At which biaxial strain in the (10-10) plane does ZnCdTeSe (R3m) have a maximum zone-centre phonon frequency without LO shift of 186.0 cm⁻¹, to within 1.0 cm⁻¹? Calculations with LDA in the unnamed plane-wave code are used to answer this. The available settings are -2.4, -1.2, 0, +1.2 and +2.4 %, and runs at settings in between are not possible.

At 0 %, the first result is 190.8 cm⁻¹.
Next comes +1.2 %, because the value is too high and one run alone does not tell which way to go. This gives 185.8 cm⁻¹.
That is close enough to 186.0 cm⁻¹, and the search stops after two runs.